The task: find, among 11 crystals with the spinel structure, a crystal whose volume per atom is 9.99 Å³ within 0.40 Å³. We run CHGNet 0.3.0 in the chgnet package, one candidate at a time. The mean atomic mass of each candidate is already known and listed here.

| candidate | mean atomic mass (u) |
|---|---|
| Cr2HgS4 | 61.8 |
| CdAl2O4 | 32.9 |
| Ti2MnO4 | 30.7 |
| ZnRh2O4 | 47.9 |
| ZnAl2O4 | 26.2 |
| ZnIn2O4 | 51.3 |
| Na2MoO4 | 29.4 |
| CuRh2Se4 | 83.6 |
| Ni2CuO4 | 35.0 |
| Co2NiS4 | 43.5 |
| Co2CuS4 | 44.2 |

Earlier results for crystals with the spinel structure show that those with a higher mean atomic mass mostly have a larger volume per atom. We use this to choose the next candidate.

1. The first candidate is Co2CuS4, and its volume per atom comes out as 15.28 Å³.
2. That is too high, so the next pick has a lower mean atomic mass: ZnAl2O4, at 26.2 u. It gives 9.76 Å³.

That matches the target 9.99 Å³ within the tolerance, so this is the crystal we wanted.